We search for the biaxial strain in the (001) plane that brings the volume per atom of BaSrTi2O6 (P4/mmm) to 12.38 Å³. The tolerance is 0.03 Å³. All runs use rigid-ion Morse in LAMMPS. The settings available for runs are -1.5, 0, +1.5 and +3 %, and no others.

The search begins with a run at +1.5 %, which gives 12.63 Å³.

The current value is too high. The next setting follows from physics, because stretching a crystal usually gives it more volume. We choose 0 %. It yields 12.45 Å³.

The direction was right, the step too short. So we continue to −1.5 %. The result is 12.28 Å³.

Between −1.5 % and 0 % the result passes the target of 12.38 Å³. Still, neither setting comes within the tolerance. We report 0 %, with 12.45 Å³, as the closest. The target would be reached at about −0.6 % on a straight line between them.

The table gives each run in the sequence in which it was done.

| strain (%) | volume per atom (Å³) |
|---|---|
| 1.5 | 12.63 |
| 0 | 12.45 |
| −1.5 | 12.28 |